This search looks for the biaxial strain in the (010) plane that brings the maximum atomic spin moment of CoNiPt2 (Cmmm) to 1.72 μB, with a tolerance of 0.01 μB, using LDA calculations run in VASP 6.6.1. Structural relaxation had been done separately, with PBEsol, prior to the calculations reported here. The available settings for this search are -1, 0, +1 and +2 %, so the answer has to be taken from these alone.

We begin at 0 %, which yields 1.75 μB. Because the value lies above the target and the direction is not yet known, we add a run at +1 %. It yields 1.77 μB.

A straight line through the last two runs reaches the target at about −1.5 %. The nearest available setting is −1 %, which gives 1.72 μB. Since this matches the target of 1.72 μB within the tolerance, no further runs are needed.